Which of 13 crystals of three elements has a density of 5.17 g/cm³ within 0.30 g/cm³? Candidates calculated in turn with PBEsol using GPAW.

Listed below: candidates and mean atomic mass (known beforehand).

| candidate | structure | mean atomic mass (u) |
|---|---|---|
| Ti3VSi8 | Pmm2 | 35 |
| ZnGeO3 | C2/m | 37 |
| Pt4Bi5P3 | R3 | 160 |
| Sc3RhC4 | Immm | 36 |
| Zr6ZnPt | Pm-3 | 101 |
| Nb4P3C | Pmmm | 60 |
| CoCuPt | P6_3/mmc | 106 |
| Mg2TiB6 | Cmmm | 18 |
| SnPb5Se6 | C2/m | 136 |
| ZrCrN2 | P4/mmm | 43 |
| In3AsP2 | I4/mmm | 80 |
| Nb2CN | Cmmm | 53 |
| NbSnH4 | R-3m | 36 |

Guide for the search: in earlier results for crystals of three elements, density mostly rises with mean atomic mass, a higher mean atomic mass going with a higher density. First candidate: ZnGeO3. Density: 5.53 g/cm³. Too high, so the search moves to a lower mean atomic mass. Sc3RhC4, with 36 u, gives 5.23 g/cm³. Accepted as the crystal looked for. Total: two runs.